## Band gap of crystals of two elements: screening for a target value

Target: band gap of 2.56 eV, within 0.30 eV, among 11 crystals of two elements. Method SCAN, program GPAW 26.7.0, one candidate per run. Relaxation of the structures had been done with PBE in advance.

For every candidate the mean atomic mass is known beforehand. It is given below.

| candidate | structure | mean atomic mass (u) |
|---|---|---|
| Ga2O3 | C2/m | 37.49 |
| GaP | WC type | 50.35 |
| Si3Sn | R3m | 50.74 |
| SrSn3 | Cu3Au type | 110.94 |
| MgPb3 | P-6m2 | 161.48 |
| ZnS | zinc blende | 48.72 |
| GeO2 | P3_121 | 34.88 |
| SiO2 | P3_221 | 20.03 |
| SrPb3 | Cu3Au type | 177.30 |
| SiO2 | I4_1/amd | 20.03 |
| Ni4N | P-43m | 49.76 |

Earlier results for crystals of two elements show that those with a higher mean atomic mass mostly have a smaller band gap. This trend, which holds for crystals of two elements, was used to guide the choice.

Starting with GaP, a band gap of 0.00 eV is obtained. Since the result is too low, SiO2 (P3_221) follows, its mean atomic mass being lower at 20.03 u. It gives 6.30 eV. The target corresponds, by a straight line through the two latest results, to a mean atomic mass of about 38.03 u. Ga2O3 is closest at 37.49 u. It gives 2.49 eV. This matches the target within the tolerance, and the search ends with this crystal.